Among 10 crystals of space group P4/mmm, which one has a volume per atom close to 18.2 Å³? We accept anything within 0.7 Å³. Each run is a revTPSS calculation in VASP.

The mean atomic mass is available for all candidates. Here are the values:

```
candidate  mean atomic mass (u)
HfMoN2                    75.61
Yb2SO                     98.54
SnPbTeSe                 133.12
Ge4Se3S                   69.94
Hf2CN                     95.75
ZrMoN2                    53.80
CaSn2Pb                  121.17
TaAlPb2O6                 71.83
TiMoN2                    42.96
GaNi6Si                   56.25
```

Here is a rule of thumb for crystals of space group P4/mmm. When the mean atomic mass is higher, the volume per atom is mostly larger, too. Earlier results support this, and we use it to choose.

The search begins with TiMoN2. Its volume per atom is 9.8 Å³. Too low. We move to TaAlPb2O6, whose mean atomic mass is higher at 71.83 u. That gives 12.3 Å³. We fell short. So we pick Hf2CN, which has a higher mean atomic mass of 95.75 u. The result is 11.9 Å³. The rule of thumb fails for Hf2CN. Its result is further from the target. The mean atomic mass is only part of the picture. We fell short. So we pick CaSn2Pb, which has a higher mean atomic mass of 121.17 u. The result is 27.1 Å³. A linear estimate from the last two points says the mean atomic mass should be about 106.29 u. The closest remaining candidate is Yb2SO, with 98.54 u. Its result is 18.0 Å³. That result falls inside the tolerance. The search ends here with this crystal, after five runs.